**Search over biaxial strain in the (0001) plane for the wanted in-plane stress of NbMoCN (P3m1)**

This part of the work searches over biaxial strain in the (0001) plane for NbMoCN (P3m1) until its in-plane stress matches 12.4 GPa to within 2.0 GPa, using PBE calculations in Quantum ESPRESSO 7.5. The available settings are -2.4, -1.2, +1.2 and +2.4 %, and nothing in between can be run.

The first run, at +1.2 %, gives 7.2 GPa.

So far the result is too low. Since more stretching needs more tensile stress, we moved to +2.4 % next, and that gave 13.3 GPa. This is close enough to the target of 12.4 GPa, and we stop after two runs.